### Finding a crystal with a given density of states near the Fermi level among crystals that contain cobalt

Using LDA in PySCF, I calculate the density of states near the Fermi level of 10 crystals that contain cobalt one at a time until one reaches 1.074 states/eV per atom within 0.030 states/eV per atom. The geometries come from a prior relaxation carried out with PBEsol. Below, each candidate is listed with its mean atomic mass, which I already have.

| candidate | mean atomic mass (u) |
|---|---|
| CoW (R-3m) | 121.4 |
| MnCo2Si (Heusler) | 50.2 |
| Zr3Co3SiGe2 (P-6) | 69.3 |
| FeCo3 (Cu3Au type) | 58.2 |
| CoCu (WC type) | 61.2 |
| MnCo2Ge (Heusler) | 61.4 |
| CoPdSi4 (P4/mmm) | 46.3 |
| Co3Mo3SiGe2 (P-6) | 70.9 |
| AlCo (R-3m) | 43.0 |
| FeCoPt2 (Pmmm) | 126.2 |

I choose the next candidate using a trend seen earlier for crystals that contain cobalt: where the mean atomic mass is higher, the density of states near the Fermi level is mostly higher as well.

My first run is for Co3Mo3SiGe2, and the result is 1.274 states/eV per atom. The result is above the target. Next is FeCo3, with a lower mean atomic mass of 58.2 u, which gives 1.019 states/eV per atom. A straight line through the last two results puts the target at a mean atomic mass of about 60.9 u. Of the candidates left, CoCu comes nearest, with 61.2 u, and it gives 1.055 states/eV per atom. This is the crystal I was looking for, so the search ends here.